## Matching a wanted volume per atom within a set of crystals of four elements

We look for a volume per atom of 19.296 Å³, within 0.800 Å³, among 15 crystals of four elements. Each candidate is calculated separately. The method is vdW-DF3-opt2, the program Quantum ESPRESSO.

The known values of the mean atomic mass are these:

```
candidate    structure  mean atomic mass (u)
AlBSbN            P3m1                  43.4
CdAu2SnS4        I-42m                  94.2
BaCaLi2Bi2       P-3m1                 101.5
H4C9N2O           C2/m                   9.8
Ti6TaCu4Mo      I4/mmm                  68.2
ZrHfTa2Si2        Fmm2                 114.6
Cu2HgSnS4        I-42m                  71.8
Ba6AlGaO10       I-42m                  60.0
Co2CuPtO4         P2/c                  55.1
MgCu2SnS4        I-42m                  49.8
Cd4TeSeS2          I-4                  90.0
CdCu2SnS4        I-42m                  60.8
HfBeAg2S4        I-42m                  66.4
ZnSiBiSb    I2_12_12_1                 106.1
AlAgHg2Se4       I-42m                 106.5
```

We choose the next candidate with a rule from earlier results. For crystals of four elements, the volume per atom is mostly larger when the mean atomic mass is higher.

First we calculate ZnSiBiSb. Its volume per atom is 29.110 Å³. The result is too high. A crystal with a lower mean atomic mass should help. We choose CdCu2SnS4, at 60.8 u, and get 21.239 Å³. A linear estimate through the two most recent results gives a mean atomic mass of about 49.6 u. Of the candidates still available, MgCu2SnS4 lies nearest at 49.8 u, and its result is 20.695 Å³. Linear estimate puts the mean atomic mass at about 21.5 u, so H4C9N2O (9.8 u) is next. It gives 9.366 Å³. The straight line through the last two results reaches the target at a mean atomic mass of about 44.9 u, and AlBSbN (43.4 u) is closest among those left. It gives 14.631 Å³. The search ends here without a match. From the results so far and the rule behind the search, the wanted crystal should have a mean atomic mass between 43.4 u and 49.8 u. No untried candidate falls in that range. The closest result was that of MgCu2SnS4, at 20.695 Å³.